We want to find the biaxial strain in the (0001) plane at which Ga4C3 (R-3m) has an in-plane stress of 2.9 GPa, to within 0.6 GPa. The calculations are done with PET-OMat-S in UPET 0.3.1. Keep in mind that calculations are possible at -1.6, -0.8, +0.8 and +1.6 % and at no other settings.

The starting point is +1.6 %, with a result of 5.1 GPa. Known from physics: more stretching needs more tensile stress. With the current value too high, the search moves to −0.8 % and obtains −3.0 GPa.

A straight line through the last two runs reaches the target at about +0.95 %. The nearest available setting is +0.8 %, which gives 2.7 GPa. That is close enough to the target, and no further run is needed.